We look for the share of In replaced by Sc that brings the band gap of NaInS2 (R-3m) to 1.785 eV, within 0.002 eV, calculating each setting with PBEsol in VASP. Only the settings 0, 33.3, 66.7 and 100 % are available, so the search is limited to these values.

At 66.7 %, the first result is 1.615 eV. This falls short of the target. A second run at 0 % shows how the value responds, giving 1.790 eV.

Between 0 % and 66.7 % the value crosses the target, so we place the next run at 33.3 %. The result is 1.784 eV. The result matches the target within the tolerance, so we stop here.